## Finding the strain along a shortest lattice vector under uniaxial stress at which VReS4 (single layer) reaches a target electron affinity

Target: an electron affinity of 4.61 eV (tolerance 0.01 eV) for VReS4 (single layer), to be reached by adjusting the strain along a shortest lattice vector under uniaxial stress. Method PBE, code GPAW. The choice of setting is restricted to 0, +1.5, +3 and +4.5 %.

The search begins at 0 %, which gives 4.51 eV. The value from the first run, taken at a range limit, is under the target. The search continues on the one open side with +3 %, which gives 4.70 eV. A straight line through the last two runs reaches the target at about +1.6 %. The nearest available setting is +1.5 %, which gives 4.60 eV. That meets the target of 4.61 eV. Search complete.